## Finding the pressure at which BeO (wurtzite) reaches a target band gap

This search varies the pressure for BeO (wurtzite) until its band gap comes within 0.030 eV of 10.158 eV. Each run uses TASK in GPAW 26.7.0. Structure relaxation precedes these calculations and uses PBEsol. Runs are possible only at 0, 3, 6 and 12 GPa.

Starting at 3 GPa, the calculation returns 10.031 eV. The result falls short of the target. With one run the direction is unknown, so the next run uses 6 GPa, which gives 10.173 eV. The value falls within the tolerance. No further run is needed.